For LaAgSO (P4/nmm), the thickness of a film with (100) faces is varied until the mean nearest-neighbour distance equals 2.38 Å within 0.01 Å. All runs use MACE-MPA-0 in MACE 0.3.16. Only the settings 4.1, 8.2, 12.3 and 16.4 Å can be used for runs.

The first run is made at 8.2 Å. Result: 2.40 Å. The result exceeds the target. To learn the direction, a second run is made at 12.3 Å. It gives 2.44 Å. The last step went the wrong way. On the other side, 4.1 Å gives 2.38 Å. This is close enough to the target. The search was completed in three runs.